## Setting the mean nearest-neighbour distance of Al3Ni (R-3m) through control of share of Al replaced by In

The aim is to find the share of Al replaced by In that brings the mean nearest-neighbour distance of Al3Ni (R-3m) to 2.80 Å within 0.01 Å, using PBE calculations performed in VASP. The available runs are restricted to the settings 0, 33.3, 50, 83.3 and 100 %.

The search starts at 33.3 %, where the result is 2.63 Å.

As the value is too low and its dependence on the setting is not yet known, the next run is placed at 0 %. It gives 2.55 Å.

The last step led away from the target, so the search turns to the other side, at 50 %, which yields 2.64 Å.

Moving further in the same direction, to 83.3 %, gives 2.76 Å, since the previous step was insufficient.

Drawing a straight line through the two most recent results gives about 94 % for the target. The run at 100 %, the nearest available setting, gives 2.80 Å.

The result agrees with the target of 2.80 Å within the tolerance, so no further run is needed.